The question addressed here is which strain along [110] under uniaxial stress yields a uniaxial stress of 1.57 GPa for BaCaTi2O6 (P4/mmm), within 0.30 GPa. It is answered by PET-OMAD-S calculations in UPET. Only the settings -1, -0.5, +0.5 and +1 % could be sampled in the runs.

The first calculation, at -0.5 %, gives -1.37 GPa. It is known that more stretching needs more tensile stress. With the value so far too low, +1 % was therefore calculated next, giving 2.74 GPa.

The last two runs define a straight line that meets the target near +0.57 %. The closest setting that can be used is +0.5 %, which gives 1.39 GPa. Since the deviation from 1.57 GPa is within the tolerance, this setting was accepted and the search was terminated after three runs.